Solution: choosing the strain along [1-100] under uniaxial stress that gives GaInN2 (P3m1) its wanted volume per atom

Problem: at which strain along [1-100] under uniaxial stress does the volume per atom of GaInN2 (P3m1) reach 13.501 Å³, within 0.020 Å³? Calculations with MACE-MPA-0 in MACE answer this. At settings other than -4.5, -3, -1.5 and 0 %, no runs are possible.

To begin, 0 % is tried, giving 13.830 Å³.

Next step: −1.5 %, chosen because the value is too high and stretching a crystal usually gives it more volume. This run gives 13.721 Å³.

The straight line through the last two points meets the target near −4.5 %. Next, then, is −4.5 %, with 13.510 Å³.

Here the result meets the target of 13.501 Å³ within the tolerance, and the search is finished.

Listed below, in order of execution, are the runs described so far.

\begin{tabular}{lr}
\hline
strain (\%) & volume per atom (Å³) \\
\hline
0 & 13.830 \\
-1.5 & 13.721 \\
-4.5 & 13.510 \\
\hline
\end{tabular}